# Finding the biaxial strain in the (0001) plane at which Sb (R-3m) reaches a set in-plane stress

Using PBEsol in VASP, runs at several settings of biaxial strain in the (0001) plane are made until the in-plane stress of Sb (R-3m) lies within 0.2 GPa of -1.0 GPa. Results can be obtained for -2, -1, +1 and +2 %, and for no other settings.

To begin, +1 % is tried, giving 1.0 GPa.

Here the value is too high. It is known that more stretching needs more tensile stress, so -1 % is chosen next. The run gives -1.0 GPa. That result is close enough to the target of -1.0 GPa, and the search stops after two runs.